## Which of the crystals of space group Pmm2 that contain arsenic has the wanted density

The target is a density of 4.58 g/cm³, within 0.09 g/cm³. The candidates are 12 crystals of space group Pmm2 that contain arsenic. They are calculated one after the other with SevenNet-0 in SevenNet.

The following table gives the mean atomic mass, known in advance, for all candidates:

| candidate | mean atomic mass (u) |
|---|---|
| AlGaIn2As4 | 78.25 |
| AlGa3Sb2As2 | 78.69 |
| AlBiAsP | 85.46 |
| CaMgAsI | 66.55 |
| AlGaAsN | 46.41 |
| ScAlAsP | 44.46 |
| Al3BAs2P2 | 37.94 |
| AlGaSbAs | 73.35 |
| GaIn3As4 | 89.23 |
| GaAl3As4 | 56.29 |
| Al2In2SbAs2P | 73.27 |
| Ga2In2SbAsP2 | 78.46 |

The choice is guided by earlier results. For crystals of space group Pmm2 that contain arsenic, a higher mean atomic mass mostly means a higher density.

For the first candidate, CaMgAsI, the density is 3.04 g/cm³. Too low. Next comes AlBiAsP, whose mean atomic mass is higher at 85.46 u. Its result is 5.17 g/cm³. Drawing a straight line through the last two points gives a mean atomic mass near 80.22 u. AlGa3Sb2As2, at 78.69 u, is the nearest remaining choice. It yields 4.89 g/cm³. By a linear estimate, the target corresponds to a mean atomic mass of about 71.19 u. Among those left, Al2In2SbAs2P (73.27 u) is closest. The calculation gives 4.50 g/cm³. Its result meets the target of 4.58 g/cm³. This crystal is the answer.